Cd3Pb2SeS4 (Imm2) with the biaxial strain in the (001) plane varied to match a required band gap

The exercise asked at which biaxial strain in the (001) plane the band gap of Cd3Pb2SeS4 (Imm2) reached 0.963 eV, within 0.004 eV. Calculations with rev-vdW-DF2 in CP2K 2026.2 were used to answer it. The structures used here had first been relaxed with a different method, PBEsol. The available settings were -0.75, 0, +0.75 and +1.5 %, and no calculations were made between or beyond them.

We began at 0 % and obtained 0.903 eV. Too low, but one run alone did not reveal which way to move. A run at -0.75 % followed and gave 0.849 eV. Drawing a straight line through the last two results, we estimated the target at about +0.83 %. We ran at +0.75 %, the nearest available setting, and obtained 0.955 eV. The result had moved towards the target without reaching it, so +1.5 % was tried next, with 0.973 eV as the result. Between +0.75 % and +1.5 % there were no further settings to try. The target, 0.963 eV, lay between their results, and both missed it by more than the tolerance. The closest result was 0.955 eV, from +0.75 %. A linear interpolation reached the target at about +1.08 %.